Given 13 crystals that contain gallium, we look for one whose mean nearest-neighbour distance equals 2.458 Å within 0.020 Å, calculating candidates one by one with r2SCAN in VASP 6.6.1. The candidates and their known mean atomic masses:

\begin{tabular}{lrr}
\hline
candidate & structure & mean atomic mass (u) \\
\hline
ScGaIn2N4 & I-4m2 & 50.04 \\
Al3GaSbAs3 & Amm2 & 62.15 \\
Al2GaP3 & Imm2 & 36.10 \\
Ga7InAs7P & Cm & 72.39 \\
GaInBP3 & Imm2 & 48.05 \\
Ti2AlGa & Cmmm & 48.11 \\
AlGa3SbAs3 & R3m & 72.83 \\
Sc2GaC2 & I4/mmm & 36.73 \\
Al2GaAs3 & P3m1 & 58.08 \\
Mg2GaIn3O8 & R-3m & 42.20 \\
Mg2GaAgSe2S2 & Pmn2\_1 & 56.03 \\
GaSi & zinc blende & 48.90 \\
Zn2Al3GaO8 & Cm & 29.24 \\
\hline
\end{tabular}

For crystals that contain gallium, earlier results indicate that the mean nearest-neighbour distance is mostly larger where the mean atomic mass is higher. The choice of candidates follows this trend.

For Al3GaSbAs3, the first candidate, the calculation gives 2.487 Å. The value exceeds the target, so the choice moves to a lower mean atomic mass. Al2GaAs3 (58.08 u) gives 2.456 Å. This is the required crystal. The search took two runs.